Selecting one of the crystals of two elements by its minimum direct gap

Which of 12 crystals of two elements has a minimum direct gap of 1.26 eV, within 0.06 eV? The minimum direct gap is calculated for one candidate at a time, with rSCAN in GPAW. The crystal structures had been relaxed with r2SCAN+D3(BJ) before these calculations. The table below gives the known mean atomic mass of every candidate.

```
candidate    structure  mean atomic mass (u)
SiS2          P4_2/nmc                  30.7
ZrS2         CdI2 type                  51.8
InS           P6_3/mmc                  73.4
HgI             I4/mmm                 163.7
InTe          P6_3/mmc                 121.2
HfS2         CdI2 type                  80.9
SnS2              Ibam                  60.9
GaTe               R3m                  98.7
InSe          P6_3/mmc                  96.9
Te2C              Pa-3                  89.1
CdSe       zinc blende                  95.7
CdSe          P6_3/mmc                  95.7
```

Earlier results for crystals of two elements show that those with a higher mean atomic mass mostly have a smaller minimum direct gap. This trend guided the choice of candidates.

The search begins with CdSe (P6_3/mmc), which gives 0.92 eV.

This is too low. A crystal with a lower mean atomic mass is next. This is InS, with a mean atomic mass of 73.4 u. It gives 1.24 eV.

This is the crystal that was looked for. No further crystals were checked.